This exercise looks for an effective hole mass of 3.76 mₑ, within 0.07 mₑ, among 11 crystals that contain carbon. Candidates are run one after the other with GLLB-SC in GPAW. The crystal structures were relaxed with PBEsol before these calculations. Previous calculations provide the band gap of each candidate. The table lists them.

| candidate | structure | band gap (eV) |
|---|---|---|
| Si5PbC6 | P3m1 | 0.72 |
| ZrSiC2 | R3m | 2.02 |
| ZnCdC2O6 | R-3 | 5.82 |
| Cs2LiIrC6N6 | Fm-3m | 8.11 |
| Si2SnC3 | Cmc2_1 | 3.92 |
| ZrSn3C4 | P-43m | 2.92 |
| Si5PbC6 | Cm | 1.52 |
| PbCO3 | Pnma | 5.68 |
| Si8GeSnC10 | Pm | 2.05 |
| NbInC2 | P6_3mc | 0.95 |
| CO2 | Ima2 | 10.92 |

For crystals that contain carbon, earlier results link a larger band gap to a larger effective hole mass in most cases. The choice of candidates follows this rule.

The first candidate is ZnCdC2O6. Its effective hole mass comes out as 2.01 mₑ.

The result falls short of the target. We pick a crystal with a larger band gap, CO2 at 10.92 eV, and obtain 3.79 mₑ.

This crystal is the one that was looked for, and the search ends.